Calculations with AM05 in SIESTA 5.4.2 are used to determine the strain along [11-20] under uniaxial stress at which the volume per atom of YHSe (P-6m2) equals 16.285 Å³, within a tolerance of 0.010 Å³. Calculations can be carried out only at the following settings: 0, +0.8, +1.6 and +2.4 %.

We begin at 0 % and obtain 16.204 Å³.

Because the current value is too low and stretching a crystal usually gives it more volume, the setting is moved accordingly. The run at +0.8 % gives 16.284 Å³. This agrees with the target of 16.285 Å³ within the tolerance, which concludes the search after two runs.